Solving for the pressure at which TaAlO4 (Cmmm) reaches a target lattice parameter b

At which pressure does the lattice parameter b of TaAlO4 (Cmmm) come to 6.39 Å, within 0.01 Å? We answer this with PET-OMAD-S calculations in UPET. We can run the calculation at 0, 3, 6 and 9 GPa, and at no other setting.

The first run is at 0 GPa. It gives 6.51 Å. The value so far is too high. We know that pressure usually shortens the lattice parameters. The next setting is therefore 6 GPa. It gives 6.43 Å. The linear estimate from the last two runs is about 9.0 GPa. We run the nearest setting, 9 GPa. The result is 6.39 Å. That lies within the tolerance. The search took three runs.